Among 12 sheets that contain antimony, the aim was to find one with an ionisation energy of 5.139 eV within 0.030 eV. The ionisation energy was calculated for one candidate at a time with PBEsol in the unnamed code. Previously calculated values of the mean nearest-neighbour distance for the candidates are summarised below.

| candidate | mean nearest-neighbour distance (Å) |
|---|---|
| Pb3Bi2Sb4Te12 | 3.068 |
| Bi5SbSe9 | 2.860 |
| Bi2Sb4Se9 | 2.825 |
| Bi4Sb2TeS8 | 2.717 |
| Bi5SbTe9 | 3.053 |
| BiSbTe3 | 3.035 |
| Bi4Sb2Te9 | 3.036 |
| PbSb2Te4 | 3.062 |
| Bi4Sb2Te3S6 | 2.779 |
| Bi5SbTe8Se | 3.039 |
| Bi5SbTe2Se7 | 2.885 |
| Bi2Sb2Te2SeS3 | 2.771 |

Earlier results for sheets that contain antimony had shown a tendency for those with a larger mean nearest-neighbour distance to have a lower ionisation energy, and the search made use of this.

1. A first calculation for Bi2Sb4Se9 yielded an ionisation energy of 5.510 eV.
2. As the last result was too high, the search moved to a larger mean nearest-neighbour distance and took BiSbTe3 (3.035 Å), giving 5.147 eV.

This crystal met the requirement, and the search ended after two runs.